### Targeting a prescribed volume per atom of Ni2Ir2SiGe3 (Pm) via the pressure

We determine the pressure at which the volume per atom of Ni2Ir2SiGe3 (Pm) reaches 13.14 Å³ within 0.05 Å³, using PBEsol calculations in GPAW. Calculations are available only at the following settings: 0, 4, 8, 12 and 16 GPa.

At 16 GPa, the initial calculation yields 12.96 Å³. The result so far is too low. Given that pressure lowers the volume per atom, 8 GPa is chosen next and yields 13.41 Å³.

A straight line through the last two runs reaches the target at about 12.8 GPa. The nearest available setting, 12 GPa, gives 13.17 Å³. With this result inside the tolerance, the search concludes after three runs.